A crystal is sought among 11 crystals that contain nitrogen whose band gap lies within 0.10 eV of 0.45 eV. The candidates are calculated in turn with PW91, run in GPAW 26.7.0. All calculations used structures previously relaxed with PBE. Known mean atomic masses of the candidates:

```
candidate          mean atomic mass (u)
ZrVN2 (P-6m2)                      42.5
SiGeN2O (Cc)                       28.9
Al5In2BN8 (P3m1)                   30.5
AlInSbN (R3m)                      69.4
Al5Ga2BN8 (P3m1)                   24.8
YAl2InN4 (Pmm2)                    39.2
ZrWN (P3m1)                        96.4
Cr2WMoN4 (P3m1)                    55.0
AlGaAsN (R3m)                      46.4
Mg3Si2SnN6 (P31m)                  27.7
SiGeN2O (Cm)                       28.9
```

For crystals that contain nitrogen, earlier results suggest that a higher mean atomic mass usually comes with a smaller band gap, so the choice follows that trend. For AlGaAsN, chosen first, the result is 0.00 eV. This is too low, so a crystal with a lower mean atomic mass is taken next: YAl2InN4, with 39.2 u. It gives 0.50 eV. The search ends here after two runs: this crystal meets the target.